Screening of crystals that contain aluminium for a target minimum direct gap

Which of 10 crystals that contain aluminium has a minimum direct gap of 1.05 eV within 0.09 eV? To answer this, candidates were calculated one after another using SCAN as implemented in GPAW. The table below gives the mean nearest-neighbour distance of each candidate, taken from earlier calculations.

<table>
<tr><th>candidate</th><th>structure</th><th>mean nearest-neighbour distance (Å)</th></tr>
<tr><td>Al2BiAs</td><td>P-4m2</td><td>2.5583</td></tr>
<tr><td>AlCuO2</td><td>P6_3/mmc</td><td>1.8770</td></tr>
<tr><td>GaAlAs2</td><td>P-4m2</td><td>2.4548</td></tr>
<tr><td>Al3As2P</td><td>I-4m2</td><td>2.4185</td></tr>
<tr><td>NaAlO2</td><td>P6_3/mmc</td><td>1.9720</td></tr>
<tr><td>GaAlN2</td><td>P-4m2</td><td>1.9111</td></tr>
<tr><td>GaAlP2</td><td>P-4m2</td><td>2.3668</td></tr>
<tr><td>Al2GaInSb4</td><td>Cm</td><td>2.6681</td></tr>
<tr><td>Al2SbAs</td><td>P-4m2</td><td>2.5309</td></tr>
<tr><td>GaAlSb2</td><td>P-4m2</td><td>2.6509</td></tr>
</table>

For crystals that contain aluminium, earlier calculations indicate that the minimum direct gap is mostly smaller where the mean nearest-neighbour distance is larger. This relation informed the order in which candidates were examined.

We began with GaAlP2, obtaining a minimum direct gap of 2.01 eV.

Being above the target, this result points to a larger mean nearest-neighbour distance. GaAlSb2, with 2.6509 Å, was therefore calculated next and gives 0.68 eV.

The last two results, connected by a straight line, point to a mean nearest-neighbour distance of around 2.5719 Å. Of those remaining, Al2BiAs lies nearest at 2.5583 Å and yields 0.47 eV.

The calculation for Al2BiAs runs counter to the rule of thumb, indicating that factors other than the mean nearest-neighbour distance also play a role. As the result falls short of the target, we turned to Al3As2P, whose mean nearest-neighbour distance is smaller (2.4185 Å). The calculated value is 2.16 eV.

A linear estimate from the two most recent results places the target near a mean nearest-neighbour distance of 2.5103 Å. The nearest remaining candidate is Al2SbAs, with 2.5309 Å, which yields 1.02 eV.

This is the crystal sought, identified after five runs.